We search 10 films with (11-20) faces for an electron affinity of 3.4 eV within 0.1 eV, calculating each candidate separately with HSEsol in VASP. Before these calculations, we relax all crystal structures with r2SCAN.

The table below shows the band gap of each candidate, as found in earlier calculations.

```
candidate        crystal structure    film  band gap (eV)
MgCdSe2(11-20)                R-3m   3.9 Å          2.112
Al3AsPN(11-20)                P3m1   3.7 Å          2.422
MgZn4S5(11-20)                 R3m   3.9 Å          4.154
B3SbAs2(11-20)                P3m1   7.0 Å          1.049
InCdSbS(11-20)                 R3m  11.0 Å          1.406
CdO(11-20)                wurtzite   7.3 Å          1.838
Y2ScAlO6(11-20)              P-6m2   7.1 Å          4.614
NaBeAs(11-20)             P6_3/mmc   7.6 Å          2.264
KHgAs(11-20)              P6_3/mmc   9.0 Å          1.405
RbSbF6(11-20)                  R-3   7.7 Å          7.727
```

Earlier results for films with (11-20) faces show that those with a larger band gap mostly have a smaller electron affinity. This guides the choice among the candidates. First, we calculate B3SbAs2(11-20) and obtain 4.5 eV. The result exceeds the target. We pick MgZn4S5(11-20), with a larger band gap of 4.154 eV, and obtain 2.8 eV. From a straight line through the last two points, the target lies at a band gap near 3.058 eV. The nearest remaining crystal, Al3AsPN(11-20) at 2.422 eV, returns 3.6 eV. The search ends without a match. The results so far and the rule that guides the search indicate that the wanted crystal should have a band gap between 2.422 eV and 4.154 eV, but no untried candidate falls in that range. The closest result is that of Al3AsPN(11-20), at 3.6 eV.